At which strain along [0001] under uniaxial stress does the volume per atom of TaCo3 (R-3m) reach 12.42 Å³, within 0.01 Å³? We answer this with EAM calculations in LAMMPS. Runs are only possible at the following settings: 0, +1.5, +3 and +4.5 %.

Our first run is at 0 % and gives 12.26 Å³. It is well established that stretching a crystal usually gives it more volume. With the current value too low, the sensible next choice is +1.5 %, and it yields 12.34 Å³.

A linear estimate from the last two results puts the target near +3.0 %. We therefore run at +3 %, the closest available setting, and obtain 12.42 Å³. This is close enough to the target of 12.42 Å³, within the tolerance, and the search ends after three runs.